## Picking a crystal from the crystals of space group P3m1 by its elastic constant C33

Goal: among 13 crystals of space group P3m1, one with an elastic constant C33 of 96 GPa, within 10 GPa. I run PET-MAD-S 1.6 in UPET 0.3.1 on the candidates one after the other.

Earlier calculations give the following mean nearest-neighbour distances for the candidates:

| candidate | mean nearest-neighbour distance (Å) |
|---|---|
| AlB5As2P4 | 1.9688 |
| AlIn5P6 | 2.5047 |
| Ga3SbPN | 2.2080 |
| K2Sn2CS | 2.6684 |
| AlGa2As2N | 2.1969 |
| Cd6TeSe3S2 | 2.6169 |
| Mg2TeS | 2.5592 |
| NbVN2 | 1.9152 |
| HfSi2Ge2C | 2.1897 |
| BaHfS3 | 2.6715 |
| Mg2PCl | 2.4991 |
| Si4Ge5Sn3 | 2.4761 |
| Zn2Cd2TeSe2S | 2.5063 |

Among crystals of space group P3m1, a larger mean nearest-neighbour distance has mostly gone with a lower elastic constant C33 in earlier results, so I let that guide the choice. I started with K2Sn2CS and got 62 GPa. That is too low, so next is a crystal with a smaller mean nearest-neighbour distance: Mg2TeS, at 2.5592 Å. It gives 73 GPa. To bring the value up I chose Mg2PCl, whose mean nearest-neighbour distance of 2.4991 Å is smaller. Its result is 109 GPa. The linear estimate from the last two results is a mean nearest-neighbour distance of about 2.5208 Å. The closest remaining candidate is Zn2Cd2TeSe2S, at 2.5063 Å, which gives 101 GPa. Close enough to 96 GPa. This is the one.